At which shear strain between [001] and [010] does the band gap of SiGe (Cm) come to 0.497 eV, within 0.006 eV? This is determined here by calculations with PBE, carried out in VASP. Before these calculations, all structures were relaxed with PBEsol. Only the settings 0, +0.75, +1.5 and +2.25 % were available for the runs.

We start at 0 %, where the calculation yields 0.514 eV. The opening run sat at one end of the available settings, and the value it produced was too high. The remaining candidates all lie on one side, so +0.75 % comes next. Its result is 0.500 eV. This meets the target of 0.497 eV within the tolerance, so the search stops after two runs.